What strain along [001] under uniaxial stress gives BaCu2O2 (I4_1/amd) a band gap of 2.15 eV, within 0.01 eV? TASK calculations in GPAW provide the answer. The crystal structures come from an earlier relaxation with HSE06. The choice is limited to 0, +1, +2 and +3 %, since runs are possible only there.

The first run, at +3 %, gives 2.41 eV.

At the first setting, which lies at one end of those available, the value is too high. It follows that the next candidate is +2 %. This run gives 2.34 eV.

A linear estimate from the last two runs puts the target near -0.7 %. The closest available setting is 0 %, which gives 2.15 eV.

The target is reached at 0 %, where the value is 2.15 eV.